Finding a crystal with a chosen ionisation energy among films with (11-20) faces that contain germanium

PBE calculations in Quantum ESPRESSO 7.5, one candidate at a time, are used to find which of 13 films with (11-20) faces that contain germanium has an ionisation energy of 4.980 eV to within 0.050 eV.

Each candidate's band gap is already known from earlier calculations, as listed below.

| candidate | crystal structure | film | band gap (eV) |
|---|---|---|---|
| SiGe2Sn(11-20) | P3m1 | 4.2 Å, H-capped | 2.382 |
| Si5Ge(11-20) | P3m1 | 7.8 Å, H-capped | 1.244 |
| SrMoGeO6(11-20) | P312 | 10.3 Å | 2.196 |
| Ge2SnTeSe2(11-20) | P3m1 | 4.2 Å | 1.028 |
| Ge4SnTe4S(11-20) | R3m | 6.3 Å | 0.660 |
| CdGe2Te3(11-20) | – | 13 Å, Cd at the surface | 0.455 |
| CaAl2Ge2(11-20) | P-3m1 | 4.2 Å | 0.780 |
| GeSn4Te4Se(11-20) | R3m | 6.6 Å | 0.481 |
| Ge2PbTe3(11-20) | – | 13 Å, Pb at the surface | 0.504 |
| Ge3Sn(11-20) | P3m1 | 8.4 Å, H-capped | 0.972 |
| BeGeAsP(11-20) | R3m | 3.8 Å | 1.190 |
| Ge(11-20) | P6_3/mmc | 6.1 Å, H-capped | 1.878 |
| Ge2Sn(11-20) | P3m1 | 8.6 Å, H-capped | 0.626 |

Earlier results for films with (11-20) faces that contain germanium show that those with a larger band gap mostly have a higher ionisation energy. This guides the choice of the next candidate.

Run 1, SrMoGeO6(11-20): 7.094 eV. Above target. Next is GeSn4Te4Se(11-20), with a smaller band gap of 0.481 eV: 4.633 eV. From the last two results on a straight line, the target lies at about 0.723 eV in band gap. The run on CaAl2Ge2(11-20) (0.780 eV) gives 4.379 eV. The rule of thumb fails for CaAl2Ge2(11-20): its result moved away from the target. So band gap is not the only factor. The search goes on. To bring the value up, Si5Ge(11-20) is chosen for its larger band gap (1.244 eV). Result: 4.735 eV. To bring the value up, Ge(11-20) is chosen for its larger band gap (1.878 eV). Result: 4.969 eV. That is within the tolerance around the target of 4.980 eV, so this crystal is the answer. The search took five runs.